The target is a volume per atom of 13.009 Å³, with a tolerance of 0.100 Å³, among 11 crystals of space group Fm-3m that contain oxygen. Each candidate is calculated separately with r2SCAN in the unnamed plane-wave code.

The mean atomic mass is already known for every candidate and is listed below.

```
candidate	mean atomic mass (u)
NaLaSn2O6	50
Sr2TiSnO6	44
Ba2TiPbO6	63
Ba2HfTiO6	60
Ca2ZrHfO6	45
Sr2ZrGeO6	44
Mg2ZrHfO6	41
Ca2TiSiO6	25
LiOsSi2O6	35
Sr2ZrHfO6	54
Ba2ZrHfO6	64
```

Earlier results for crystals of space group Fm-3m that contain oxygen show that those with a higher mean atomic mass mostly have a larger volume per atom. That guides the choice of the next candidate. Starting with Ca2TiSiO6, the calculated volume per atom is 10.183 Å³. The result is below the target, so I moved to a crystal with a higher mean atomic mass, namely NaLaSn2O6 at 50 u. It gives 13.063 Å³. The calculation for NaLaSn2O6 gives 13.063 Å³, which meets the target of 13.009 Å³ after two runs.